For AlGa3B2N6 (Cm), which pressure gives a band gap of 2.84 eV within 0.01 eV? Calculations with PBEsol in ABINIT answer this. Runs are possible at 0, 2.5, 5 and 10 GPa only.

Start at 0 GPa. Result: 2.79 eV.

Run one was made at an extreme setting and came out too low. That leaves settings on one side only. 5 GPa is next, with a result of 2.87 eV.

The last two points, joined by a straight line, hit the target near 3.1 GPa. Next run: 2.5 GPa. Result: 2.84 eV.

The target was 2.84 eV. This result is within the tolerance, so the search stops.

The runs above are summarized in the table below, oldest first.

```
pressure (GPa)  band gap (eV)
0                        2.79
5                        2.87
2.5                      2.84
```